Using PBE in GPAW, I searched for the share of Hg replaced by Zn that brings the mean nearest-neighbour distance of CdHg3S4 (P-43m) to 2.574 Å, within 0.009 Å. Runs can be done at 0, 33.3, 66.7 and 100 % and at no other setting.

The search began at 33.3 %, with a result of 2.454 Å.

The result lies below the target, but one run says nothing about the direction, so I added a run at 0 %. That gave 2.579 Å.

Since this lies within the tolerance, no further runs were needed. The search took two runs in total.